For Ti2CoNiSi2 (Amm2), what biaxial strain in the (010) plane gives a volume per atom of 13.15 Å³ within 0.04 Å³? Calculations with PBEsol, done in the unnamed plane-wave code, will tell us. Only a fixed set of settings is available for the runs, namely -3, -1.5, 0, +1.5 and +3 %.

At -1.5 %, the starting point, the calculation yields 12.45 Å³. The result so far is too low. Since stretching a crystal usually gives it more volume, the next setting should lie on the side that corrects this, so we ran +1.5 %, which gave 12.90 Å³. The last two runs define a straight line, and it meets the target at about +3.2 %. Since +3 % is the nearest setting we can use, we run there and find 13.13 Å³. The value is within the tolerance, which completes the search after three runs.